At which biaxial strain in the (001) plane would the band gap of La2MgO4 (I4/mmm) come to 2.37 eV, within 0.01 eV? We answered this with PBEsol runs in Quantum ESPRESSO. Runs were possible only at -0.8, 0, +0.8 and +1.6 %.

Starting at +0.8 %, we obtained 2.42 eV. As the value was too high and the direction unclear, we made a second run at -0.8 %. The result was 2.32 eV. A straight line through the last two runs reached the target at about 0.00 %. The nearest available setting was 0 %, which gave 2.37 eV. The value was within the tolerance, which ended the search.